Finding the biaxial strain in the (001) plane at which GeO2 (rutile) reached the elastic constant C44 we wanted

We used Quantum ESPRESSO with PBEsol to work out which biaxial strain in the (001) plane gave GeO2 (rutile) an elastic constant C44 of 133.90 GPa, allowing 0.50 GPa either way. Only the settings 0, +0.5, +1 and +1.5 % are admissible for the calculations.

At +1.5 %, the starting point, the calculation gave 130.82 GPa. That first run, at the outermost setting, gave a value that was too low. Nothing lay past it, so we went the other way to +0.5 %, and the result was 137.54 GPa.

The linear estimate from the last two runs put the target at about +1.04 %, so we went to +1 %, the nearest available setting. That gave 134.11 GPa. This was close enough to 133.90 GPa, so no further runs were needed.